The task is to find which of 11 crystals of space group P-3m1 has a band gap of 1.97 eV, within 0.20 eV. We calculate the band gap one candidate at a time with G0W0@PBE in VASP. The crystal structures come from an earlier relaxation with PBE+D3(BJ). The mean atomic mass is known beforehand for each candidate:

| candidate | mean atomic mass (u) |
|---|---|
| PtSnS4 | 73.67 |
| Mg4H2O5 | 16.29 |
| Li2MgO2 | 14.04 |
| GaInSeS | 73.89 |
| W2SeS3 | 90.47 |
| NiO2 | 30.23 |
| PtSn2S6 | 69.43 |
| HfSnO4 | 60.20 |
| Ga2SeS | 62.62 |
| Ga2TeSe | 86.50 |
| CdH2O2 | 29.28 |

The choice draws on earlier results for crystals of space group P-3m1: where the mean atomic mass is higher, the band gap is mostly smaller.

1. The first candidate is PtSn2S6, with a band gap of 1.18 eV.
2. To raise the value, we pick a crystal with a lower mean atomic mass, HfSnO4 at 60.20 u. It gives 3.74 eV.
3. A linear estimate places the target at about 66.58 u in mean atomic mass, so we run Ga2SeS, whose mean atomic mass of 62.62 u is nearest. The result is 2.08 eV.

This crystal meets the target of 1.97 eV, so the search ends after three runs.